**A target transverse speed of sound and where to find it among crystals that contain lead**

Which of these 8 crystals that contain lead has a transverse speed of sound of 1.48 km/s, within 0.01 km/s? The transverse speed of sound is calculated for one candidate at a time with EAM in LAMMPS. For reference, the table below gives the mean nearest-neighbour distance of the candidates, taken from earlier calculations.

| candidate | structure | mean nearest-neighbour distance (Å) |
|---|---|---|
| Au3Pb | Cu3Au type | 3.0502 |
| Al3Pb | Cu3Au type | 3.1229 |
| AlPb3 | Cu3Au type | 3.3826 |
| Cu2Pb | I4/mmm | 2.7138 |
| Cu3Pb | R-3m | 2.6040 |
| AgPb | P4/nmm | 2.9821 |
| Al2Pb | CdI2 type | 2.9192 |
| Ag3Pb | Cu3Au type | 3.0624 |

The choice is guided by earlier results for crystals that contain lead. There, crystals with a larger mean nearest-neighbour distance mostly had a lower transverse speed of sound.

For Al3Pb, the first candidate, the calculation gives 1.15 km/s. That is too low, so next is a crystal with a smaller mean nearest-neighbour distance. This is Cu2Pb, at 2.7138 Å, and it gives 1.47 km/s. That fits the target of 1.48 km/s. The crystal is found after two runs.